**Finding the biaxial strain in the (0001) plane at which LiNbO3 (R-3) reaches a target volume per atom**

To locate the biaxial strain in the (0001) plane at which LiNbO3 (R-3) attains a volume per atom of 10.87 Å³ within 0.02 Å³, we performed PBEsol calculations in VASP at several settings. Runs are available at -2.25, -1.5, -0.75 and 0 % and at no other setting.

We begin at 0 %, where the calculation yields 11.02 Å³.
As the current result is too high and stretching a crystal usually gives it more volume, the search continues on the side this indicates, with -1.5 %. That run gives 10.75 Å³.
Drawing a straight line through the two most recent results, we estimate that the target is reached near -0.83 %. We therefore run at -0.75 %, the closest available setting, and obtain 10.88 Å³.
The target of 10.87 Å³ is thus met within the tolerance, which concludes the search.